### Which of the crystals of space group P4mm reaches the target density

The target is a density of 4.204 g/cm³, within 0.070 g/cm³, among 8 crystals of space group P4mm. We evaluate the candidates singly with rVV10 in VASP 6.6.1.

The table lists the mean atomic mass of each candidate, which is already known.

| candidate | mean atomic mass (u) |
|---|---|
| PbTiO3 | 60.6 |
| ZnFeO2 | 38.3 |
| MgCd3Cu2O6 | 48.7 |
| SrTi2PbO6 | 48.7 |
| CdCu2SnO4 | 52.8 |
| PbZrO3 | 69.3 |
| Ca2TiSnO6 | 34.3 |
| Cd4TeSeS2 | 90.0 |

Earlier results for crystals of space group P4mm show that those with a higher mean atomic mass mostly have a higher density. This guides the choice of candidates.

We begin with CdCu2SnO4, which gives 6.002 g/cm³. Since the value lies above the target, we choose a lower mean atomic mass and calculate Ca2TiSnO6 (34.3 u), which gives 4.168 g/cm³. The search therefore ends with this crystal after two runs.